Strain along [100] under uniaxial stress as a handle on the mean nearest-neighbour distance of TaNbP4 (Cm)

At which strain along [100] under uniaxial stress does the mean nearest-neighbour distance of TaNbP4 (Cm) come to 2.4707 Å, within 0.0020 Å? Calculations with WC in SIESTA answer this. Runs can only be set up at the following settings: 0, +1.2, +2.4 and +3.6 %.

We start at 0 % and obtain 2.4569 Å. So far the result is too low, and it is known that stretching a crystal usually moves its atoms apart. The search therefore continues with +2.4 % and obtains 2.4738 Å. With the target between the values at 0 % and +2.4 %, a run at +1.2 %, which lies between them, gives 2.4654 Å. Since 2.4707 Å lies between the results for the adjacent settings +1.2 % and +2.4 %, and neither is within the tolerance, no available setting fits. The best we can report is +2.4 %, giving 2.4738 Å. Linear interpolation between the two suggests about +2.0 %.